A target electron affinity of 5.99 eV, with a tolerance of 0.01 eV, is set for ZrSn3S8 (single layer). The required biaxial strain in its plane is located by calculations with PBE in CP2K 2026.2. Calculations can be carried out at -2.4, -1.2, 0, +1.2 and +2.4 % and at no other settings.

The first run, at 0 %, gives 6.04 eV.

The value exceeds the target. Since the direction is not known from a single run, a second run is made at −1.2 %, giving 5.99 eV. The target of 5.99 eV is thereby met within the tolerance. No further runs are needed.